For NiAu2Pd2Pt3 (Fmm2) I look for the biaxial strain in the (010) plane at which the volume per atom comes to 15.87 Å³, within 0.02 Å³, using MACE-MPA-0 calculations in MACE. Runs are possible at 0, +0.75, +1.5 and +2.25 %, and at no other settings.

The first run, at 0 %, gives 15.72 Å³.

Since the value is too low and stretching a crystal usually gives it more volume, I shift to +0.75 %. The result there is 15.86 Å³. That meets the target 15.87 Å³ within the tolerance, and I stop.